Aim: find the biaxial strain in the (001) plane at which PbTiO3 (P4mm) has an electronic permittivity of 7.024, within 0.040, using PBEsol in the unnamed code. We can run at -2, -1, 0, +1 and +2 % only.

The first run, at +2 %, gives 7.378.

Because the first run already sits at the end of the available range and its result is too high, the search continues on the one remaining side with 0 %, which yields 6.999.

With this result inside the tolerance, the search is complete.

An interpolation between runs gives about +0.13 % for exactly 7.024.